We want to know at what share of Ni replaced by Co the net spin moment per atom of In4Ni6AgPd (Pmm2) comes to 0.64 μB, give or take 0.03 μB. To find out, we run PBE in the unnamed code. Calculations are limited to this set: 16.7, 50, 83.3 and 100 %.

Starting at 83.3 %, we obtain 0.54 μB. Since the value is too low and one run gives no direction, we try 50 % next, which gives 0.36 μB. Wrong direction. The next setting, 100 %, lies on the other side and gives 0.65 μB. The result lies within the tolerance, which completes the search.